For Cu2AgSn (P-6m2), the biaxial strain in the (0001) plane is to be found at which the in-plane stress equals -2.4 GPa within 0.2 GPa. Runs are made with r2SCAN in VASP 6.6.1. Calculations are available only at the settings -1.6, -0.8, +0.8 and +1.6 %.

The initial run is carried out at +1.6 % and gives 2.1 GPa. So far the value is too high. It is known that more stretching needs more tensile stress, and the search is therefore moved to -0.8 %, where -1.2 GPa results. A straight line through the last two runs reaches the target at about -1.67 %. The nearest available setting, -1.6 %, gives -2.4 GPa. The target of -2.4 GPa is thus reached within the tolerance, and the search ends here.